This experiment searches 12 point defects in crystals that contain indium for a maximum gap near the Fermi level of 1.69 eV, with a tolerance of 0.08 eV. The maximum gap near the Fermi level of each candidate is obtained separately with LDA in Quantum ESPRESSO 7.5.

The candidates and their distance to the site's neighbours, as obtained in earlier calculations, are set out below.

```
candidate   crystal structure                                                               defect  mean distance to neighbours (Å)
Sc3AlIn2N6               C2/m                                                              16.7% C                             2.23
Sc3InN4                  Cmmm                                           Hg-doped, cell of 32 atoms                             2.37
ScInN2                   Pmmn                                                             12.5% Mg                             2.26
ScIn3O6                    R3                                           Mg-doped, cell of 40 atoms                             2.10
GaInN2                   P3m1                                           Si-doped, cell of 36 atoms                             1.77
GaIn2AsP2                P3m1                                           Cd-doped, cell of 24 atoms                             2.55
Al7InN8                  P3m1                                                              12.5% C                             1.97
Sc2AlInN4                P2/m  Ti-doped, −0.5% biaxial strain in the (001) plane, cell of 32 atoms                             2.09
AlIn3As3P                 R3m                                                             8.33% Mg                             2.52
Sc2AlInO6                  R3                                           Ge-doped, cell of 40 atoms                             1.92
Sc2Al2InN5                R3m                                           Co-doped, cell of 40 atoms                             2.06
ScAlInN3                 P3m1                                            S-doped, cell of 24 atoms                             2.34
```

Within point defects in crystals that contain indium, the distance to the site's neighbours and the maximum gap near the Fermi level have so far tended to move in opposite directions, those with a larger distance to the site's neighbours mostly having a smaller maximum gap near the Fermi level. This informs the selection. The calculation of Sc3AlIn2N6 with 16.7% C, as first candidate, yields 1.10 eV. The result falls short of the target. The next candidate therefore has a smaller distance to the site's neighbours: Co-doped Sc2Al2InN5 (2.06 Å), which gives 0.95 eV. Against the rule of thumb, Co-doped Sc2Al2InN5 lies further from the target than before. The distance to the site's neighbours evidently does not decide the matter alone, and the search goes on. Since the value lies below the target, Ge-doped Sc2AlInO6 is chosen for its smaller distance to the site's neighbours of 1.92 Å. Its result is 3.30 eV. On a linear estimate the target corresponds to a distance to the site's neighbours of about 2.02 Å. Among those left, Al7InN8 with 12.5% C lies closest with 1.97 Å. Its result is 1.65 eV. This crystal meets the target of 1.69 eV, which concludes the search after four runs.